### Tuning the entropy at 298 K of KCl (rock salt) by pressure

This study addressed the pressure required for an entropy at 298 K of 33.73 J/(K·mol of atoms) in KCl (rock salt), within 0.40 J/(K·mol of atoms). The entropy at 298 K was calculated with PBEsol using VASP 6.6.1. Only the settings 0, 2, 4 and 8 GPa were available for the calculations.

The starting point was 0 GPa, with a result of 41.46 J/(K·mol of atoms). With the first result too high at an end of the available range, all remaining candidates lay on a single side. 4 GPa was tried next and gave 36.34 J/(K·mol of atoms). The last step went in the right direction but not far enough, so the next run was made further on, at 8 GPa. It gave 33.81 J/(K·mol of atoms). The target of 33.73 J/(K·mol of atoms) was thus met within the tolerance, and no further runs were made.